We ask at which biaxial strain in the (001) plane the mean nearest-neighbour distance of GeSnO4 (Cmmm) reaches 1.9129 Å, within 0.0020 Å, and answer this with calculations using PBEsol in VASP. We restrict the runs to -2, -1, 0, +1 and +2 %, and no intermediate settings are computed.

The search starts at +2 %, where the result is 1.9485 Å. The search now has a value that is too high. Because stretching a crystal usually moves its atoms apart, it turns to 0 %, and this run produces 1.9289 Å. Drawing a straight line through the two latest results puts the target near −1.6 %. At −2 %, the closest setting on offer, the result is 1.9118 Å. This is within the tolerance of the target value, so the search ends.